The task is to locate the biaxial strain in the (001) plane for which the band gap of Si2GeO6 (C2) equals 4.575 eV, with a tolerance of 0.005 eV. All runs use PBEsol in VASP 6.6.1. Because the runs were restricted to 0, +1, +2 and +3 %, intermediate settings are not considered here.

A first calculation is made at 0 % and gives 4.678 eV. Because the opening run at the extreme end of the range already produced a value above the target, the search could move in one direction only. At +1 % the result was 4.645 eV. A linear estimate based on the last two results gives about +3.1 %. At +3 %, the nearest available setting, the value is 4.575 eV. The result is close enough to the target value of 4.575 eV, so the search ends after three runs.